It was to be found at which pressure the minimum direct gap of CdSnO2 (P2_1/m) comes to 1.137 eV, within 0.020 eV. For this, calculations were run with r2SCAN in VASP 6.6.1. Only 0, 2, 4 and 8 GPa are available as settings for these runs.

A first run was made at 8 GPa and gave 0.835 eV. Since the first run already used an extreme setting and its value came out too low, the search could only continue in one direction. The next run was made at 4 GPa, which gave 1.014 eV. The last two runs, joined by a straight line, reach the target at about 1.3 GPa. The run at 2 GPa, the nearest available setting, gave 1.127 eV. With this result the target of 1.137 eV is reached within the tolerance, and the search was ended after three runs.